Screening crystals of space group Cm that contain phosphorus for band gap

Among 14 crystals of space group Cm that contain phosphorus, the one sought has a band gap of 0.982 eV, allowing 0.060 eV. Its band gap is obtained candidate by candidate with PW91 in GPAW. The crystal structures had been relaxed with PBEsol before these calculations.

Known values of mean atomic mass for all candidates are listed below.

```
candidate,mean atomic mass (u)
Al3GaIn2P6,47
TaNbAsP,95
Ta2BiPSe4O4,82
AlIn2Sb2P,89
AlGaIn4As5P,80
In6Sb2AsP3,92
Ta2BiPTe4O4,98
Al5GaSb4P2,63
Ga2In4As5P,84
GaIn4Sb3P2,96
Al5As3P2,42
GaIn4Sb3AsP,100
GaInAsP,73
Al5SbAs3P,51
```

For crystals of space group Cm that contain phosphorus, earlier results show that the band gap is mostly smaller where the mean atomic mass is higher. This rule guides which candidate comes next.

The first candidate is In6Sb2AsP3, with a band gap of 0.000 eV. With the result too low, Al5SbAs3P is chosen for its lower mean atomic mass of 51 u. It returns 0.994 eV. With this result, the crystal sought has been found, and the search stops after two runs.